Search among films with (11-20) faces for a target ionisation energy

This page records a search among 15 films with (11-20) faces for an ionisation energy of 5.44 eV, within 0.07 eV. Each candidate is calculated in turn with HSE06 in VASP. The crystal structures had been relaxed with PBE before these calculations. Values of band gap, known for each candidate from previous calculations, are summarised in the following table.

```
candidate,crystal structure,film,band gap (eV)
Mg3Bi2(11-20),P-3m1,4.7 Å,1.47
ScCuS2(11-20),P3m1,3.8 Å,2.77
Si3Sn(11-20),R3m,"12.2 Å, H-capped",1.50
Cd2SeS(11-20),R3m,6.4 Å,2.51
MgPbTeSe(11-20),R3m,8.5 Å,2.20
ZnCdTe2(11-20),P3m1,4.5 Å,3.20
AlInAsP(11-20),R3m,4.1 Å,2.66
Hg3TeSeS(11-20),P3m1,8.9 Å,1.34
HgCdSe2(11-20),P3m1,8.8 Å,1.83
GeSn4Te4Se(11-20),R3m,8.8 Å,1.02
In3SbP2(11-20),P3m1,4.4 Å,2.20
InAlN2(11-20),P3m1,10.0 Å,2.01
MgCd2O3(11-20),P3m1,3.5 Å,3.07
GaAlSb2(11-20),R3m,8.8 Å,1.32
Mg2SeS(11-20),P3m1,4.1 Å,3.85
```

The candidates were chosen with the help of a trend seen in earlier results for films with (11-20) faces: where the band gap is larger, the ionisation energy is mostly higher as well.

1. A first calculation for GeSn4Te4Se(11-20) yields 4.88 eV.
2. The value lies below the target, and a candidate with a larger band gap is taken: HgCdSe2(11-20) (1.83 eV), which gives 6.22 eV.
3. The linear estimate from the last two results is a band gap of about 1.36 eV. The remaining candidate nearest to that is Hg3TeSeS(11-20), at 1.34 eV, and it gave 5.78 eV.
4. Too high a value is found, so the search moves to a smaller band gap. For GaAlSb2(11-20), with 1.32 eV, 5.09 eV is obtained.

Search outcome: no match. According to the guiding rule and the values computed so far, the wanted crystal should have a band gap in the range 1.32 eV to 1.34 eV. No candidate left untested falls within this range. The closest value, 5.78 eV, was given by Hg3TeSeS(11-20).